Question: at which strain along [0001] under uniaxial stress does the density of Zr2Hf2C3N (R3m) reach 9.969 g/cm³, within 0.009 g/cm³? We answer this with PBEsol calculations in VASP 6.6.1. Runs can be done at 0, +1, +2 and +3 % and nowhere else. Any answer has to come from one of these settings.

The first run, at +1 %, gives 9.907 g/cm³. So far the result is too low. From physics, stretching a crystal usually lowers its density. The next setting is chosen on the side this points to. 0 % gives 9.965 g/cm³. This value is close enough to the target of 9.969 g/cm³. The search took two runs.